In this exercise we look for the strain along [111] under uniaxial stress at which MgSe (rock salt) has a volume per atom of 19.95 Å³, within 0.01 Å³. The calculations are done with LDA in SIESTA. The setting cannot be varied freely here, because results can be obtained at -3, -2, -1 and 0 % and at no other values.

A first calculation at 0 % yields 20.06 Å³. So far the value is too high. Since stretching a crystal usually gives it more volume, the next setting should lie on the side that corrects this, and we therefore try −2 %, which gives 19.85 Å³. If the last two results are joined by a straight line, the target falls at about −1.0 %. We calculate at −1 %, the available setting nearest to it, and get 19.95 Å³. This is within the tolerance of the target, so the search ends here.